## Effect of pressure on the lattice parameter c of Cu3Pd3Sn2 (R-3m), with a target value in view

Using PBE in VASP, I look for the pressure at which Cu3Pd3Sn2 (R-3m) reaches a lattice parameter c of 21.8325 Å, within 0.0400 Å. Runs are available at 0, 4, 8 and 16 GPa and at no other settings.

The first run, at 0 GPa, gives 22.0715 Å.

My current result is too high, and pressure usually shortens the lattice parameters. I therefore chose 8 GPa and obtained 21.6508 Å.

A straight line through the last two runs reaches the target at about 4.5 GPa. The nearest available setting is 4 GPa, which gives 21.8454 Å.

That is within the tolerance, so the search ends here.